The mean nearest-neighbour distance of Ta3AlCo6Ir2 (Cm) depends on the pressure. Which pressure gives 2.4300 Å, within 0.0020 Å? PET-OMat-S calculations in UPET are used to find out. Runs are available only at 0, 3, 6 and 12 GPa.

First run: 0 GPa, giving 2.4390 Å. Current value: too high. It is known that pressure usually brings the atoms closer together. That points to 3 GPa, which gives 2.4287 Å. This is within the tolerance. The search ends. An interpolation between the runs puts exactly 2.4300 Å at about 2.62 GPa.